The goal is a shear modulus of 71.2 GPa, within 4.0 GPa. We test 15 crystals of four elements one by one, using MACE-MPA-0+D3(BJ) in MACE 0.3.16. For each candidate, the volume per atom is known from earlier calculations. The values are as follows.

| candidate | structure | volume per atom (Å³) |
|---|---|---|
| In3BiTe5Se | Cm | 30.162 |
| Al2GaIn3N6 | P3m1 | 13.164 |
| ZnAl6SiN8 | Pm | 10.453 |
| LiGa2AgSe4 | I-4 | 23.740 |
| Bi2Sb2Te3Se3 | C2/m | 30.139 |
| TaNbAg2O6 | R-3 | 12.310 |
| Hf4Si3GeO16 | P-43m | 23.768 |
| Li4Ga3InSe8 | R3m | 23.523 |
| MgZnCd2Se4 | Cm | 26.641 |
| Sr2HfTiO6 | P4/mmm | 13.043 |
| TiPtSe2S2 | P2/m | 19.532 |
| CdHg4Te4S | Imm2 | 33.116 |
| Na2BiSbO4 | C2 | 15.071 |
| CdHgTeSe | P3m1 | 32.334 |
| Sc2AlGa2N5 | C2/m | 10.042 |

In earlier results for crystals of four elements, a lower shear modulus mostly comes with a larger volume per atom. Candidates are chosen with this in mind. The first candidate is TiPtSe2S2. Its shear modulus comes out at 20.9 GPa. Since the value is too low, we try ZnAl6SiN8. Its volume per atom of 10.453 Å³ is smaller. The result is 108.9 GPa. The last two results suggest, by a linear estimate, a volume per atom of about 14.343 Å³. Na2BiSbO4 is closest among those left, at 15.071 Å³. It yields 27.4 GPa. A straight line gives about 12.589 Å³ for the volume per atom. Among the remaining crystals, TaNbAg2O6 (12.310 Å³) is nearest. The result is 69.0 GPa. The result is close enough to 71.2 GPa, so this is the crystal looked for.